The question is which of 10 crystals of space group I4mm that contain oxygen has a maximum zone-centre phonon frequency without LO shift of 593.2 cm⁻¹, within 20.0 cm⁻¹. The maximum zone-centre phonon frequency without LO shift is calculated for one candidate at a time with SevenNet-l3i5 in SevenNet 0.13.0. Earlier calculations provide mean nearest-neighbour distance for all candidates, as summarised below.

\begin{tabular}{lr}
\hline
candidate & mean nearest-neighbour distance (Å) \\
\hline
TiSnPb2O6 & 2.11 \\
LaTiAgO4 & 2.07 \\
CaLaAlO4 & 2.07 \\
BaSrIrO4 & 2.20 \\
LaAlPbO4 & 2.12 \\
WSnO5 & 1.89 \\
SrCuPbO4 & 2.12 \\
RbLaTiO4 & 2.20 \\
BaCa3Nb2Al2O12 & 2.08 \\
WSiO5 & 1.74 \\
\hline
\end{tabular}

Previous results on crystals of space group I4mm that contain oxygen were used as a guide. For these, a larger mean nearest-neighbour distance has mostly been accompanied by a lower maximum zone-centre phonon frequency without LO shift.

Starting with LaTiAgO4, a value of 671.1 cm⁻¹ is found.

To bring the result down, LaAlPbO4 was tried, having a larger mean nearest-neighbour distance of 2.12 Å. It gives 603.9 cm⁻¹.

For LaAlPbO4, 603.9 cm⁻¹ is obtained, close enough to 593.2 cm⁻¹, so the search ends after two runs.